**Thickness of a hydrogen-capped film with (110) faces needed for a chosen ionisation energy in SiC (zinc blende)**

For SiC (zinc blende), we look for the thickness of a hydrogen-capped film with (110) faces that brings the ionisation energy to 5.688 eV, to within 0.009 eV, using HSE06@PBE calculations in GPAW 26.7.0. For the record, PBE was used to relax the crystal structures before these values were calculated. The available settings are limited to 4.6, 6.2, 7.7 and 9.3 Å.

Run one is at 4.6 Å and comes out at 5.870 eV. Run one used an extreme setting, and its value was too high. That leaves settings on one side only, and 6.2 Å comes next, giving 5.773 eV. Since the last step helped but fell short, we continue to 7.7 Å. The result is 5.713 eV. The last step went the right way but not far enough, so the next run goes further, to 9.3 Å. It gives 5.689 eV. That falls within tolerance, which finishes the search in four runs.